Objective: the pressure at which MoSi2 (I4/mmm) has a volume per atom of 13.13 Å³, to within 0.03 Å³. Method: PBE as implemented in CP2K. Calculations are available only at the following settings: 0, 4, 8 and 12 GPa.

At 12 GPa, the initial calculation yields 12.90 Å³. It is known that pressure lowers the volume per atom. As the value so far is too low, the search moves to 4 GPa, which gives 13.34 Å³. A straight line through the last two runs reaches the target at about 7.8 GPa. The nearest available setting, 8 GPa, gives 13.11 Å³. This meets the target of 13.13 Å³ within tolerance, and the search stops.